# Determination of the thickness of a film with (11-20) faces that sets the net spin moment per atom of CoPtO2 (R-3m)

Target: a net spin moment per atom of 0.301 μB for CoPtO2 (R-3m), within 0.008 μB. Parameter: thickness of a film with (11-20) faces. Method: PBEsol in VASP 6.6.1. Only the settings 4.2, 5.6, 7 and 8.4 Å can be run.

The first run, at 5.6 Å, gives 0.244 μB. Too low. With a single point the direction is undetermined, so 7 Å is tried next and gives 0.176 μB.

The previous step led away from the target, so 4.2 Å, on the other side, is tried next. The result is 0.300 μB. The result is within the tolerance, so no further runs are needed. Total: three runs.